### Search over biaxial strain in the (001) plane for a chosen in-plane stress of Al2Ga3InN6 (Cm)

The question is which biaxial strain in the (001) plane brings the in-plane stress of Al2Ga3InN6 (Cm) to 8.808 GPa, within 1.000 GPa. Each run uses PET-OMat-S in UPET. Runs can be made at -3, -1.5, +1.5 and +3 % and at no other settings.

The search starts at +1.5 % and gets 4.547 GPa. It is known that more stretching needs more tensile stress. With the current value too low, the next setting is +3 %, giving 8.646 GPa. This is within tolerance of the target, 8.808 GPa, and the search ends after two runs.